For BaHf2PbO6 (P4/mmm), the shear strain between [100] and [001] yielding a minimum direct gap of 4.946 eV to within 0.003 eV is sought. HSE06@PBE calculations with GPAW are used for this purpose. The crystal structures had been relaxed beforehand with r2SCAN. Only the settings 0, +1.8, +3.6 and +5.4 % were accessible to the calculations.

At +5.4 %, a value of 4.825 eV is obtained. The value from the first run at an extreme setting was found to be too low, which left settings on one side only. +3.6 % was taken next and gave 4.895 eV.

From a straight line through the two most recent results, the target is expected at about +2.3 %. At +1.8 %, the nearest available setting, 4.938 eV is obtained. The change was in the correct direction yet insufficient. A run further along, at 0 %, yields 4.952 eV. No setting meets the tolerance. The neighbouring settings 0 % and +1.8 % give results either side of the target of 4.946 eV, but neither lies close enough. The nearer is 0 %, with 4.952 eV, and a straight line between the two results reaches 4.946 eV at about +0.8 %.

All runs described above are listed in the table below in the order in which they were performed.

| strain (%) | minimum direct gap (eV) |
|---|---|
| 5.4 | 4.825 |
| 3.6 | 4.895 |
| 1.8 | 4.938 |
| 0 | 4.952 |